Search over share of P replaced by Te for a given lattice parameter c of Na3AlP2 (Ibam)

The runs below seek the share of P replaced by Te at which Na3AlP2 (Ibam) has a lattice parameter c of 5.994 Å, within 0.010 Å. All of them were carried out with PBEsol in VASP. Calculations in this data set can be run only at 0, 6.25, 12.5 and 25 %, and no intermediate settings are available.

The first run, at 25 %, gives 6.199 Å. The search began at one end of the settings, where the result turned out too high. Only one direction was left open after that, and the following run, at 12.5 %, gave 6.105 Å. Since the last change helped but did not go far enough, the next calculation is placed at 6.25 %, beyond the previous setting. It gives 6.042 Å. According to a linear estimate based on the last two runs, the target is reached at about 1.5 %. The nearest available setting is 0 %, where the result is 5.993 Å. With this the search was complete, since the result is within the tolerance.